Among films with (001) faces that contain oxygen, a crystal with a given ionisation energy

To find which of 11 films with (001) faces that contain oxygen reaches an ionisation energy of 5.98 eV within 0.10 eV, calculations with PBEsol in VASP are made candidate by candidate.

Earlier calculations provide the mean nearest-neighbour distance for every candidate, as collected in the following table.

| candidate | crystal structure | film | mean nearest-neighbour distance (Å) |
|---|---|---|---|
| Zr3Si3S4O8(001) | – | 8 Å, S at the surface | 1.8403 |
| SrCuO2(001) | Cmcm | 3.9 Å | 1.9762 |
| Al2Ge2O7(001) | C2/c | 13.7 Å | 1.7475 |
| ZnSi2SnO6(001) | C2/c | 5.1 Å | 1.6954 |
| AgAsO2(001) | C2 | 12.6 Å | 1.8990 |
| Y2HfO5(001) | Cmcm | 10.8 Å | 2.0820 |
| LaNbO4(001) | I4_1/a | 5.8 Å | 1.9395 |
| Ba2ZnO3(001) | C2/c | 18.7 Å | 2.1703 |
| ZrO2(001) | rutile | 8.1 Å | 2.0064 |
| SnSO(001) | P2_13 | 5.7 Å | 2.1665 |
| MgZnO2(001) | I4_1/amd | 4.3 Å | 2.1084 |

The choice is guided by earlier results for films with (001) faces that contain oxygen: in these, a larger mean nearest-neighbour distance mostly comes with a lower ionisation energy. The first candidate is AgAsO2(001), and its ionisation energy comes out as 5.18 eV. Next, because the value is too low, comes Zr3Si3S4O8(001), whose mean nearest-neighbour distance of 1.8403 Å is smaller. Its result is 5.95 eV. Since this is within the tolerance of the target value, this crystal is the one that was looked for, found after two runs.